**Shear strain between [001] and [110] required for a target mean nearest-neighbour distance in InP (zinc blende)**

Calculations with PBEsol, carried out in VASP 6.6.1, were used to determine the shear strain between [001] and [110] at which the mean nearest-neighbour distance of InP (zinc blende) equals 2.546 Å within 0.001 Å. Calculations are available only at the following settings: 0, +2.25, +4.5 and +6.75 %.

The first run, at +6.75 %, gives 2.523 Å.

A value that is too low at the outermost setting leaves only one direction open. This was the outcome of the first run, and the search continued with +2.25 %, which gave 2.537 Å.

On a straight line through the last two results, the target lies at approximately -0.6 %. At 0 %, the closest available setting, the value is 2.546 Å.

The result is close enough to 2.546 Å, so no further runs are needed. The search took three runs.